Target: a mean nearest-neighbour distance of 2.448 Å for Pt2MoSi3 (Pmc2_1), with a tolerance of 0.001 Å. We vary the biaxial strain in the (001) plane and calculate each case with PBEsol in the unnamed code. Only -1, 0, +1 and +2 % are possible settings for a run here.

We start at 0 % and get 2.433 Å. The value so far is too low. Since stretching a crystal usually moves its atoms apart, the next setting to try is +1 %, and it gives 2.441 Å. The linear estimate from the last two runs is about +1.9 %. The nearest setting we can use is +2 %: 2.448 Å. That is inside the tolerance. No further runs are needed.

Laid out in one table, in the order they were done, the runs look like this:

```
strain (%)  mean nearest-neighbour distance (Å)
0                                         2.433
1                                         2.441
2                                         2.448
```